Matching a target volume per atom within crystals that contain nickel

Using EAM in LAMMPS 22 Jul 2025, candidates among 14 crystals that contain nickel are calculated one by one until one has a volume per atom within 0.100 Å³ of 11.922 Å³. Known in advance is the mean atomic mass of every candidate:

```
candidate            mean atomic mass (u)
Ni5Pt (Pmmm)                        81.42
Co3Ni3Pt2 (Pm)                      92.88
FeNiPt2 (P2/m)                     126.17
CoNi4Cu (Cm)                        59.54
Ni2PdPt2 (Cm)                      122.79
FeNi3 (P-6m2)                       57.98
Fe4CoNi3 (I4/mmm)                   57.30
Fe2Co5NiPt8 (I-42m)                126.61
Fe3Co2Ni (P4/mmm)                   57.35
CoNi3Cu8 (Pm-3m)                    61.95
Al2CoNi (I4/mmm)                    42.90
CoNiCu2 (P2/m)                      61.18
TaNi6W (P-6m2)                      89.62
Ni3Pd5 (Cmm2)                       88.52
```

Since earlier results for crystals that contain nickel mostly pair a higher mean atomic mass with a larger volume per atom, this trend directs the search.

First comes Fe2Co5NiPt8. Its volume per atom is 12.832 Å³.

To bring the value down, Co3Ni3Pt2 is taken next, since its mean atomic mass is lower (92.88 u). The result is 11.956 Å³.

Since this result meets the target within the tolerance, this crystal is the answer.